The aim is to find the biaxial strain in the (001) plane at which Si3N4 (I-43d) has a minimum direct gap of 3.99 eV within 0.01 eV, using PBEsol calculations in Quantum ESPRESSO. Runs are available only at 0, +1, +2 and +3 %.

A first calculation at 0 % yields 4.13 eV.

A run at one limit of the range gave a value that is too high. The search can only move inward from there. Next comes +2 %, with a result of 3.99 eV.

The search is complete after two runs, since this value is within the tolerance.